The biaxial strain in the (001) plane at which the effective electron mass of CuPb2TeO6 (I4/m) reaches 1.650 mₑ within 0.030 mₑ is sought. It is determined by r2SCAN+rVV10 calculations with the unnamed code. Calculations can be carried out only at -1, 0, +1 and +2 %.

Starting at 0 %, the result is 1.446 mₑ. The value is too low. To find which way to go, a run at +2 % is made, giving 1.022 mₑ. A linear estimate from the last two runs puts the target near -1.0 %. At -1 %, the closest setting available, 1.664 mₑ is obtained. With this, 1.650 mₑ is matched within the tolerance after three runs, and the search is closed.